The question here was which of the 12 crystals that contain antimony reaches a volume per atom of 29.601 Å³ to within 0.500 Å³. I used PET-MAD-S 1.6 in UPET and calculated the candidates one after the other.

I started from the known mean atomic mass of the candidates, listed below.

| candidate | mean atomic mass (u) |
|---|---|
| Al5Sb2As3 (Imm2) | 60 |
| Ga7Sb3P4 (Cm) | 70 |
| Al2GaSb2As (Cm) | 74 |
| Sb3Se2 (P-42_1m) | 105 |
| Al2GaIn3Sb3As3 (Cm) | 88 |
| CaPbSb4O12 (P-31m) | 51 |
| In3SbAsN (Cm) | 93 |
| Al3GaSbAs3 (Pm) | 62 |
| BiSb3Te4Se2 (Imm2) | 124 |
| InGeSbTe4 (I-4m2) | 117 |
| Al2Ga4Sb3N3 (Cm) | 62 |
| AlInSbP (Pm) | 74 |

Among crystals that contain antimony, a higher mean atomic mass mostly goes with a larger volume per atom, according to earlier results. This helped me decide which candidate to try. I began the search with Al2GaIn3Sb3As3 and obtained 28.663 Å³. This was too low, so I chose a crystal with a higher mean atomic mass next: In3SbAsN, whose mean atomic mass is 93 u. It gave 25.191 Å³. For In3SbAsN, the value went in the wrong direction, which shows that the mean atomic mass alone does not decide the result. I kept on with the search. To bring the result up, I went to InGeSbTe4, which has a higher mean atomic mass (117 u). Its result was 30.940 Å³. I drew a straight line through my last two results, which reaches the target at a mean atomic mass of roughly 111 u. I therefore chose Sb3Se2, whose mean atomic mass is 105 u, and got 29.421 Å³. I took this crystal as the answer, having made four runs.